The biaxial strain in the (001) plane at which Si2GeO6 (C222) reaches the wanted volume per atom

Our aim was to tune the biaxial strain in the (001) plane until the volume per atom of Si2GeO6 (C222) came within 0.01 Å³ of 14.83 Å³. All runs were done in LAMMPS with rigid-ion Morse. Our choice was restricted to the settings we could actually run, which were -1.5, -1, -0.5 and 0 %.

The first run, at 0 %, gives 14.89 Å³. Since stretching a crystal usually gives it more volume and our value was too high, it made sense to try -0.5 % next. That run gave 14.83 Å³. This is close enough to 14.83 Å³, and we are done after two runs.